The question is at which pressure the change in volume per atom of In2SbAs (P-6m2) reaches -4.5 %, within 0.2 %. This can be answered with calculations using PBEsol in VASP. Only the following settings can be run: 1, 2, 3 and 4 GPa.

The first run, at 4 GPa, gives -5.6 %.

At an end of the range, the first value was too low. There is nothing further out to try, so the search steps inward to 2 GPa, where the value is -3.1 %.

A straight line through the last two runs reaches the target at about 3.1 GPa. The nearest available setting is 3 GPa, which gives -4.4 %.

That is within tolerance of the target, so the search stops here.